The question is which pressure brings the volume per atom of Ni3Ag2SbO8 (R-3m) to 11.317 Å³ within 0.040 Å³. It is answered by runs with PBEsol in VASP 6.6.1. Runs are possible only at 0, 4, 8 and 12 GPa.

The search starts at 8 GPa. The result is 10.787 Å³.

So far the value is too low. It is known that pressure lowers the volume per atom. This points to 0 GPa as the next setting. The result is 11.306 Å³.

This matches the target of 11.317 Å³ within the tolerance. The search stops here.